At which thickness of a film with (001) faces does TiGe2 (Fddd) have a density of states near the Fermi level of 0.989 states/eV per atom, within 0.020 states/eV per atom? This is determined with r2SCAN calculations in VASP 6.6.1. Geometries come from an earlier relaxation with PBE. The available settings are limited to 6.6, 8.8, 11 and 13.2 Å. No other values can be run.

At 11 Å, the result is 0.688 states/eV per atom.

The value is below target. To find the direction, the next run is at 6.6 Å: 0.998 states/eV per atom.

The target is met within the tolerance, which ends the search.